We are looking for a crystal with a band gap of 1.01 eV, within 0.10 eV, among 12 crystals that contain bismuth. The band gap of each candidate is calculated with mBJ in VASP 6.6.1, one by one. The crystal structures were relaxed beforehand with r2SCAN, a different method from the one used for these values.

The table below gives the mean atomic mass, which is known for all candidates:

```
candidate      structure  mean atomic mass (u)
InBi3Te5Se            Cm                 145.9
Rb2AgBiF6          Fm-3m                  60.2
YBiO4               C2/c                  60.3
Ba2InBiO6          Fm-3m                  69.4
Ti2Bi2O7           Fd-3m                  56.9
TiCoBi      half-Heusler                 105.3
GaAg2BiO4          P-3m1                  69.8
HfCoBi      half-Heusler                 148.8
ZrCoBi      half-Heusler                 119.7
BiOF                Fddd                  81.3
NaSn2BiO6           P4mm                  56.5
NaTi2BiO6             R3                  42.4
```

The choice is guided by a pattern seen earlier in crystals that contain bismuth. Those whose mean atomic mass is higher mostly have a smaller band gap. Our first calculation, for GaAg2BiO4, gives 1.63 eV. The value lies above the target. A crystal with a higher mean atomic mass should help, so BiOF (81.3 u) is next, giving 4.41 eV. With BiOF, the value moved away from the target rather than toward it. The mean atomic mass is a guide, not the whole answer, so we carry on. Since the result is too high, the next candidate should have a higher mean atomic mass. We choose InBi3Te5Se, with 145.9 u, and obtain 0.81 eV. Since the value falls short, we look for a lower mean atomic mass and choose ZrCoBi, with 119.7 u. Its result is 1.03 eV. With this result, the search is over: this is the crystal we wanted, found after four runs.